For TiNiSi2 (P4/mmm), the strain along [001] under uniaxial stress giving a volume per atom of 12.936 Å³ within 0.006 Å³ is located with PBE calculations in CP2K. The accessible settings are limited to 0, +0.8, +1.6 and +2.4 %.

The first run, at 0 %, gives 12.892 Å³. The value so far is too low. Since stretching a crystal usually gives it more volume, the next setting is +1.6 %, which gives 12.976 Å³. A linear estimate from the last two runs puts the target at about +0.84 %. The nearest setting available is +0.8 %, which gives 12.933 Å³. The result matches the target of 12.936 Å³ within tolerance, and no further runs are needed.